# How the share of Ge replaced by Si can bring Ge3SnO8 (P2) to a wanted lattice parameter a

This part of the report searches for the share of Ge replaced by Si that gives Ge3SnO8 (P2) a lattice parameter a of 4.3308 Å, within 0.0090 Å, based on calculations with PBEsol in Quantum ESPRESSO. Only the settings 0, 33.3, 66.7 and 100 % were available for the runs.

Starting at 0 %, the calculation returns 4.4430 Å.
Run one used an end setting and came out too high. That leaves settings on one side only. Next is 66.7 %, which gives 4.3318 Å.
Since this result lies within the tolerance, the search was complete after two runs.